Selecting from crystals of space group P-6m2 by their Fermi velocities

This section searches 12 crystals of space group P-6m2 for a crystal with a Fermi velocity of 6.747 ×10⁵ m/s, to within 0.100 ×10⁵ m/s. Each candidate in turn is calculated in Quantum ESPRESSO 7.5 with LDA. The following table gives the mean atomic mass, known already, for all candidates.

| candidate | mean atomic mass (u) |
|---|---|
| TiTaN2 | 64.2 |
| ZrTaN2 | 75.0 |
| SnPbSb2 | 142.4 |
| HfTaN2 | 96.9 |
| WBC | 68.9 |
| BSbN2 | 40.1 |
| Au3Sn | 177.4 |
| RhRu3 | 101.5 |
| PtRu3 | 124.6 |
| NiIrRu2 | 113.3 |
| ZrHfN2 | 74.4 |
| CuRu3 | 91.7 |

Earlier results for crystals of space group P-6m2 show that those with a higher mean atomic mass mostly have a higher Fermi velocity. This trend guides the choice of candidates.

For PtRu3, the first candidate, the calculation gives 5.121 ×10⁵ m/s.

Below the target as it is, this result calls for a crystal with a higher mean atomic mass. The choice falls on SnPbSb2, with 142.4 u, which gives 6.750 ×10⁵ m/s.

The crystal sought is therefore this one, found within the tolerance of the target after two runs.